The question is at which biaxial strain in the (0001) plane the Fermi velocity of AlBSbAs (R3m) reaches 3.78 ×10⁵ m/s, within 0.02 ×10⁵ m/s. I answer it with PBE calculations in VASP. The settings open to me are -0.75, 0, +0.75 and +1.5 %. Nothing in between can be run.

A first calculation at 0 % yields 3.90 ×10⁵ m/s. The result lies above the target. To see which way the value moves, I made a second run at +1.5 %. It comes out at 3.68 ×10⁵ m/s.

A linear estimate from the last two points puts the target near +0.82 %. I ran the closest setting, +0.75 %, and got 3.77 ×10⁵ m/s. This value is acceptable, and I stopped the search.